Finding the share of Ga replaced by Al that gives GaInAsP (I2_12_12_1) the wanted density

For GaInAsP (I2_12_12_1), we search for the share of Ga replaced by Al that gives a density of 4.642 g/cm³, within 0.030 g/cm³. Each run uses PET-OMat-S in UPET. Only 0, 25, 50, 75 and 100 % are available as settings for the runs.

Our first run uses 100 % and returns 4.145 g/cm³. We begin at the edge of the range and get a value that is too low. This leaves one direction open, so we continue with 50 % and obtain 4.483 g/cm³. The linear estimate from the last two runs points to about 26 %, so we run the nearest setting, 25 %, and get 4.649 g/cm³. The result falls within the tolerance, and we stop after three runs.